## Selection of crystals that contain scandium with a given mean nearest-neighbour distance

The aim is to find, among 10 crystals that contain scandium, one with a mean nearest-neighbour distance of 1.906 Å within 0.040 Å. Candidates are calculated one after the other with r2SCAN in the unnamed code. The table below gives the known mean atomic mass of every candidate.

| candidate | structure | mean atomic mass (u) |
|---|---|---|
| YSc3AlGaN6 | C2 | 34 |
| NaSc2CuTe4 | P4/mmm | 86 |
| ScAlO3 | P4/mbm | 24 |
| ScAl2Ga3N6 | P3m1 | 33 |
| ScAlGaInO6 | R3 | 35 |
| Sc2AlGa3 | R-3m | 54 |
| ScHfSb | P4/nmm | 115 |
| ScZnCuSe3 | Cm | 68 |
| Sc2O3 | P-3m1 | 28 |
| YScCu2 | P4/mmm | 65 |

The choice is guided by earlier results for crystals that contain scandium, in which a higher mean atomic mass mostly coincides with a larger mean nearest-neighbour distance.

Starting with ScHfSb, the result is 2.953 Å. This lies above the target. With its lower mean atomic mass of 35 u, ScAlGaInO6 is calculated next and gives 1.963 Å. A linear estimate from the last two results places the target near a mean atomic mass of 30 u. The closest remaining candidate is Sc2O3, at 28 u, with 2.100 Å. Sc2O3 does not follow the expected trend: its result moved away from the target. Other factors besides the mean atomic mass matter, and further candidates are calculated. Being above the target, this calls for a lower mean atomic mass. ScAlO3, at 24 u, gives 1.913 Å. This result lies within the tolerance, so this crystal is the one looked for.